## Which biaxial strain in the (001) plane gives SrSe (rock salt) the wanted in-plane stress

The aim is the biaxial strain in the (001) plane at which the in-plane stress of SrSe (rock salt) comes to 1.7 GPa, within 0.4 GPa. The runs use r2SCAN in GPAW. No setting other than -3, -1.5, +1.5 and +3 % can be run.

A first calculation at +3 % returns 2.8 GPa. The current value is too high, and more stretching needs more tensile stress. This points to -1.5 % as the next setting. It gives -1.9 GPa. The linear estimate from the last two runs is about +1.9 %. The closest setting available is +1.5 %, which gives 1.6 GPa. That result meets the target of 1.7 GPa within the tolerance. The search stops after three runs.